We calculate the mean nearest-neighbour distance of CdTe (zinc blende) with HSE06 in the unnamed plane-wave code at several values of the strain along [110] under uniaxial stress until it equals 2.8430 Å within 0.0003 Å. The calculations can be run at -1.6, -0.8, 0, +0.8 and +1.6 % and at no other setting.

The first run, at 0 %, gives 2.8420 Å.

Value too low. Since stretching a crystal usually moves its atoms apart, next: +1.6 %, giving 2.8435 Å.

A linear estimate puts the target at about +1.07 %, so +0.8 % is next and gives 2.8428 Å.

This is within the tolerance of the target, so the search ends.